The question here: at what biaxial strain in the (0001) plane does the mean nearest-neighbour distance of ZrTa2C3 (P-3m1) reach 2.264 Å, within 0.003 Å? We answer it with r2SCAN calculations in VASP. Only the settings 0, +1.2, +2.4 and +3.6 % can actually be computed here.

The first run, at +2.4 %, gives 2.286 Å. The current value is too high. From physics, stretching a crystal usually moves its atoms apart, so the search moves on to 0 %. The result is 2.258 Å. Since 0 % and +2.4 % bracket the target, the next run is at +1.2 %, between them, and gives 2.272 Å. So the search ends without a match. Between 0 % and +1.2 % the result crosses 2.264 Å, yet both results miss the tolerance. We report 0 %, which gives 2.258 Å, as the closest. A linear estimate puts the target at about +0.5 %.

Putting it all together, the runs appear below in the sequence they were carried out.

| strain (%) | mean nearest-neighbour distance (Å) |
|---|---|
| 2.4 | 2.286 |
| 0 | 2.258 |
| 1.2 | 2.272 |